Biaxial strain in the (111) plane as a control on the volume per atom of NbNiSi (half-Heusler)

The task was to find the biaxial strain in the (111) plane that brought the volume per atom of NbNiSi (half-Heusler) to 14.19 Å³, within 0.02 Å³. Calculations were done with LDA in VASP 6.6.1. Only the settings -2.25, -1.5, -0.75 and 0 % were accessible to the calculations.

Starting at 0 %, we obtained 14.46 Å³. The result so far was too high. It is known that stretching a crystal usually gives it more volume, so -0.75 % was chosen next and gave 14.35 Å³. A straight line through the last two runs reached the target at about -1.84 %. The nearest available setting was -1.5 %, which gave 14.25 Å³. Following a straight line through the previous two runs to about -1.95 %, we ran at the nearest setting, -2.25 %, and obtained 14.15 Å³. The search ended without a match. -2.25 % and -1.5 % were adjacent settings whose results bracketed 14.19 Å³, yet both fell outside the tolerance. -2.25 % came closest with 14.15 Å³. Linear interpolation put the target at roughly -1.95 %.